## The maximum zone-centre phonon frequency without LO shift of crystals that contain titanium and the search for a target value

Which of 10 crystals that contain titanium has a maximum zone-centre phonon frequency without LO shift of 383 cm⁻¹, within 20 cm⁻¹? To answer this, the maximum zone-centre phonon frequency without LO shift was calculated one candidate at a time using PET-MAD-S 1.6 in UPET.

The following table gives the mean atomic mass of each candidate, which was known before the search.

```
candidate          mean atomic mass (u)
TiCrRu2O8 (P2/m)                     36
TiSi2C3 (P6_3mc)                     23
Ti2CO2 (I-4m2)                       28
MgTi11Si8 (P4/m)                     39
Ti2SiN (P6_3/mmc)                    34
Zr4HfTi3Si8 (Pm)                     57
RbTi2PC (P4mm)                       45
ZrTiCS (R3m)                         46
Hf2Ti2SeS7 (Cm)                      63
TiMoN (I-4m2)                        53
```

Previous results for crystals that contain titanium reveal a tendency for a higher mean atomic mass to accompany a lower maximum zone-centre phonon frequency without LO shift, and the candidates were chosen with this in mind. I started with TiCrRu2O8, and its maximum zone-centre phonon frequency without LO shift comes out as 774 cm⁻¹. Because the last result is too high, Zr4HfTi3Si8 was taken next, as its mean atomic mass of 57 u is higher, and the calculation gives 419 cm⁻¹. The last two results give a straight line that reaches the target at a mean atomic mass of roughly 59 u, and Hf2Ti2SeS7, whose mean atomic mass of 63 u is nearest among those left, gives 362 cm⁻¹. After three runs, the search ends without a match. Judging from the results so far and the rule that guided the search, the crystal we are looking for should have a mean atomic mass between 57 u and 63 u, yet none of the candidates still untried falls in that range. The closest result came from Hf2Ti2SeS7, with 362 cm⁻¹.